### Finding the strain along [110] under uniaxial stress that gives Fe5Co4Pd (P4/m) a chosen mean nearest-neighbour distance

The task is to find the strain along [110] under uniaxial stress that brings the mean nearest-neighbour distance of Fe5Co4Pd (P4/m) to 2.416 Å, within 0.001 Å. Each run is a PBEsol calculation in VASP 6.6.1. Only the settings -2.4, -1.6, -0.8 and 0 % are open to us.

The first run, at 0 %, gives 2.435 Å. At this point the value is too high. A known fact helps here: stretching a crystal usually moves its atoms apart. It points the search toward -1.6 %. The value for -1.6 % is 2.420 Å. By a linear estimate, the target lies at about -2.03 %. The nearest setting available is -2.4 %, which yields 2.416 Å. This meets the target within the tolerance. The search took three runs.